### Search over strain along [010] under uniaxial stress for a wanted volume per atom of MgCd7Te5Se3 (Cm)

This search looked for the strain along [010] under uniaxial stress that brought the volume per atom of MgCd7Te5Se3 (Cm) to 33.410 Å³, with a tolerance of 0.008 Å³, using PBE in Quantum ESPRESSO. The workflow allowed runs at -0.5, 0, +0.5 and +1 % and at no other settings.

Starting at 0 %, the calculated value was 33.465 Å³.
Because stretching a crystal usually gives it more volume, a result that was too high indicated which side to search next. The workflow ran −0.5 % and obtained 33.408 Å³.
With the result within the tolerance around the target of 33.410 Å³, the search was complete after two runs.
Between the runs made, the value of exactly 33.410 Å³ corresponded to about −0.482 %.